To identify which of 17 crystals that contain zirconium reaches a density of 2.10 g/cm³, within 0.20 g/cm³, the candidates are calculated in turn with PET-OMAD-S in UPET. Values of the mean atomic mass are known for all candidates and are summarised below.

| candidate | structure | mean atomic mass (u) |
|---|---|---|
| Ba3ZrTi2O9 | Cmmm | 50 |
| ScZrNi4Si4 | Cmmm | 48 |
| Zr2Al3Ga3 | P-4m2 | 59 |
| ZrHf2TiSi4 | Pmm2 | 76 |
| ZrVSi2 | Pmn2_1 | 50 |
| ZrSiO4 | Pmma | 31 |
| Zr3Ga2 | P4/mbm | 83 |
| ZrHf2NbO8 | P-4m2 | 56 |
| ZrHfSe4 | P-4m2 | 98 |
| ZrSi3Ge3C | Pmm2 | 51 |
| Zr2C | CdI2 type | 65 |
| ZrMoCN | R3m | 53 |
| ZrMoC2 | P3m1 | 53 |
| ZrNbCN | P4mm | 53 |
| Zr3TiSi4 | Pm | 54 |
| ZrWSi2 | Pmmm | 83 |
| ZrNbPd2Si4 | Pm | 64 |

For crystals that contain zirconium, a higher mean atomic mass has mostly been found together with a higher density. The next candidate is chosen on this basis.

A density of 5.48 g/cm³ is obtained for the first candidate, ZrVSi2.

Too high a value is obtained, so the search moves to a lower mean atomic mass. For ZrSiO4, with 31 u, the result is 2.20 g/cm³.

The target value of 2.10 g/cm³ is reached with this crystal, after two runs in total.